A crystal with a chosen Fermi velocity among crystals that contain nickel

You wanted to know which of the 8 crystals that contain nickel has a Fermi velocity of 3.114 ×10⁵ m/s, within 0.200 ×10⁵ m/s. Since the Fermi velocity has to be calculated for one candidate at a time, I ran them one after another with RPBE in VASP. The table below lists the mean nearest-neighbour distance of each candidate, taken from earlier calculations.

| candidate | structure | mean nearest-neighbour distance (Å) |
|---|---|---|
| AlNiCu2 | F-43m | 2.53 |
| NiAg2Pd | Pmmm | 2.78 |
| FeNi2Pt | P3m1 | 2.56 |
| NiW2 | I4/mmm | 2.68 |
| NiSi | CsCl type | 2.47 |
| Al2Ni | P-3m1 | 2.50 |
| FeNi2Rh | P3m1 | 2.55 |
| GaNi | CsCl type | 2.55 |

Earlier results for crystals that contain nickel show that those with a larger mean nearest-neighbour distance mostly have a lower Fermi velocity, and I used this to guide the choice.

The first candidate was GaNi, with a Fermi velocity of 6.613 ×10⁵ m/s. Being too high, the result pointed to a crystal with a larger mean nearest-neighbour distance. That was NiAg2Pd, at 2.78 Å, with a result of 3.042 ×10⁵ m/s. This time the result was 3.042 ×10⁵ m/s for NiAg2Pd, close enough to 3.114 ×10⁵ m/s, and two runs had been enough.